Screening crystals with the fcc structure for a target elastic constant C11

To find which of 9 crystals with the fcc structure has an elastic constant C11 of 138.4 GPa within 10.0 GPa, candidates are calculated one at a time with r2SCAN in GPAW.

For each candidate, the volume per atom is already known from earlier calculations:

```
candidate  volume per atom (Å³)
Li                         21.1
Hf                         22.6
Zr                         23.3
Ag                         17.4
Mn                         10.5
Cu                         11.6
Ti                         17.3
Ni                         10.5
Ir                         14.2
```

For crystals with the fcc structure, earlier results suggest that the elastic constant C11 is mostly lower where the volume per atom is larger. The choice of candidates follows this trend. First, Ni is calculated. Its elastic constant C11 is 315.9 GPa. That is too high, so a crystal with a larger volume per atom comes next: Ir, whose volume per atom is 14.2 Å³. It gives 619.1 GPa. With Ir, the value moved the wrong way despite the rule of thumb, showing that the volume per atom alone does not decide the outcome. The search continues from here. Since the value is too high, the search turns to a larger volume per atom, choosing Zr (23.3 Å³). It gives 111.9 GPa. On a straight line through the two latest results, the target corresponds to a volume per atom near 22.8 Å³. Next is Hf, the closest of those left at 22.6 Å³. It gives 139.8 GPa. Since the value is within the tolerance, this crystal is the answer, and no further crystals need to be checked.